The question addressed here is at which strain along the line at right angles to a shortest lattice vector under uniaxial stress the mean nearest-neighbour distance of PtSe2 (single layer) comes to 2.526 Å within 0.002 Å. Calculations with PBE in GPAW 26.7.0 provide the answer. Calculations are available only at the settings -2.4, -1.2, 0, +1.2 and +2.4 %.

Starting at 0 %, the calculation returns 2.529 Å.

The value obtained so far is too high. Since stretching a crystal usually moves its atoms apart, the next run uses -2.4 %, which gives 2.513 Å.

The target lies between the results at -2.4 % and 0 %, so the next run is made at -1.2 %, between them. It gives 2.521 Å.

No setting in the available range achieves the target of 2.526 Å within the tolerance. The results for -1.2 % and 0 %, which are neighbours, lie on either side of it. The nearer of the two is 0 %, at 2.529 Å, and a straight line through both results crosses the target at approximately -0.5 %.